# Looking through films with (11-20) faces that contain sulfur for a given minimum direct gap

Out of 10 films with (11-20) faces that contain sulfur, we look for one with a minimum direct gap of 1.11 eV, within 0.06 eV, and compute the minimum direct gap one candidate at a time with PBEsol in the unnamed plane-wave code. From earlier calculations we already have the mean nearest-neighbour distance of each candidate, and we put them in a table.

| candidate | crystal structure | film | mean nearest-neighbour distance (Å) |
|---|---|---|---|
| MgCdSeS(11-20) | P3m1 | 6.3 Å | 2.453 |
| Cd4TeS3(11-20) | R-3m | 3.9 Å | 2.507 |
| CdHg4S5(11-20) | R3m | 8.3 Å | 2.470 |
| Zn5Te2Se2S(11-20) | R3m | 6.1 Å | 2.416 |
| Mg2Zn2SeS3(11-20) | P3m1 | 7.9 Å | 2.330 |
| Be2CdHgS4(11-20) | P3m1 | 7.5 Å | 2.200 |
| Pb5TeSeS3(11-20) | R3m | 8.6 Å | 2.784 |
| Zn2CdHgS4(11-20) | P3m1 | 7.9 Å | 2.326 |
| Pb5Te2Se2S(11-20) | R3m | 4.4 Å | 2.820 |
| Ca2SF2(11-20) | – | 10 Å, Ca at the surface | 2.367 |

Here the mean nearest-neighbour distance helps us. For films with (11-20) faces that contain sulfur, earlier results show that a larger mean nearest-neighbour distance mostly means a smaller minimum direct gap, so we pick candidates accordingly.

We start with Mg2Zn2SeS3(11-20), and its minimum direct gap comes out at 2.59 eV.

Too high. We move to a larger mean nearest-neighbour distance and take Pb5TeSeS3(11-20), whose mean nearest-neighbour distance is 2.784 Å. It gives 1.17 eV.

That matches what we want, so this crystal is our answer.